**Setting the density of TiW3 (P2/m) through the choice of strain along [001] under uniaxial stress**

We seek the strain along [001] under uniaxial stress at which the density of TiW3 (P2/m) reaches 16.460 g/cm³ within 0.008 g/cm³, using calculations with LDA in GPAW. Computations were restricted to -1.5, -0.75, 0, +0.75 and +1.5 %.

Starting at 0 %, the result is 16.376 g/cm³. As stretching a crystal usually lowers its density and the result so far is too low, the search moves to -0.75 %, giving 16.415 g/cm³.

A linear estimate from the last two runs puts the target at about -1.62 %. The nearest setting available is -1.5 %, which gives 16.455 g/cm³. The result matches the target of 16.460 g/cm³ within tolerance, and no further runs are needed.